We want the strain along [100] under uniaxial stress at which Si2GeO6 (C222) has a uniaxial stress of -0.948 GPa, with a tolerance of 0.200 GPa. Each run is a PBEsol+D3 calculation in SIESTA. The available settings are -2, -1, +1 and +2 %. Values between them cannot be run.

Starting at +1 %, the calculation gives 1.018 GPa. At this point the result is too high. It is known that more stretching needs more tensile stress. Applying this, the next setting is -1 %, and the run gives -0.999 GPa. The value is close enough to the target of -0.948 GPa, so no further run is needed. An interpolation between the runs places exactly -0.948 GPa at about -0.95 %.